Among 13 crystals that contain gallium, we seek a transverse speed of sound of 1.999 km/s, within 0.060 km/s. Each trial is one PET-OMAD-S calculation in UPET.

Below, volume per atom for each candidate, taken from earlier calculations.

| candidate | structure | volume per atom (Å³) |
|---|---|---|
| AlGaH6 | Imma | 12.082 |
| Al2GaSb3 | P3m1 | 28.932 |
| Ga4SbAs2P | Cm | 23.353 |
| AlGaInP3 | Imm2 | 21.892 |
| Ga3In3Sb2AsP3 | Cm | 25.788 |
| AlGaIn2Sb4 | Cm | 31.668 |
| Ga2BSbAs2 | I-4m2 | 20.998 |
| GaAlAs2 | P3m1 | 22.829 |
| Ga2InP3 | Imm2 | 21.755 |
| GaIn2Sb3 | I-4m2 | 32.507 |
| GaPd | CsCl type | 14.358 |
| GaMo3 | Pm-3n | 14.801 |
| Al2Ga5In3Sb10 | Pm | 30.369 |

Use the trend found earlier for crystals that contain gallium: a larger volume per atom mostly means a lower transverse speed of sound.

The search begins with Ga2BSbAs2, giving 2.640 km/s. Since the value is too high, Al2GaSb3 follows, its volume per atom being larger at 28.932 Å³. It yields 2.437 km/s. Too high, so the next pick has a larger volume per atom: GaIn2Sb3, 32.507 Å³, giving 1.977 km/s. This is the crystal sought, found after three runs.